## Matching a target maximum zone-centre phonon frequency without LO shift within crystals of space group P4_2/mnm

Among 14 crystals of space group P4_2/mnm, you look for a maximum zone-centre phonon frequency without LO shift of 600.58 cm⁻¹, with a tolerance of 20.00 cm⁻¹. The calculations run one by one in UPET 0.3.1 with PET-OMAD-S.

The table below lists the mean atomic mass of every candidate, which is already known.

```json
[
  {"candidate": "WO2", "mean atomic mass (u)": 71.95},
  {"candidate": "InP", "mean atomic mass (u)": 72.90},
  {"candidate": "AlN", "mean atomic mass (u)": 20.49},
  {"candidate": "MgO", "mean atomic mass (u)": 20.15},
  {"candidate": "CdF2", "mean atomic mass (u)": 50.14},
  {"candidate": "CdO", "mean atomic mass (u)": 64.20},
  {"candidate": "CuO", "mean atomic mass (u)": 39.77},
  {"candidate": "TiO2", "mean atomic mass (u)": 26.62},
  {"candidate": "GaN", "mean atomic mass (u)": 41.87},
  {"candidate": "ZnO", "mean atomic mass (u)": 40.69},
  {"candidate": "ZnF2", "mean atomic mass (u)": 34.46},
  {"candidate": "HfO2", "mean atomic mass (u)": 70.16},
  {"candidate": "GaP", "mean atomic mass (u)": 50.35},
  {"candidate": "In3Os", "mean atomic mass (u)": 133.67}
]
```

The choice follows a trend from earlier results for crystals of space group P4_2/mnm. Where the mean atomic mass is higher, the maximum zone-centre phonon frequency without LO shift is mostly lower.

The search begins with ZnO. The calculation yields a maximum zone-centre phonon frequency without LO shift of 566.89 cm⁻¹.

The result lies below the target. You move to a lower mean atomic mass and pick ZnF2 (34.46 u), which yields 501.58 cm⁻¹.

The result for ZnF2 moves away from the target, against the rule of thumb, so the mean atomic mass is not all that counts. The search continues. To raise the value, you take MgO, with a lower mean atomic mass (20.15 u), and obtain 590.96 cm⁻¹.

MgO meets the target with 590.96 cm⁻¹, after three runs.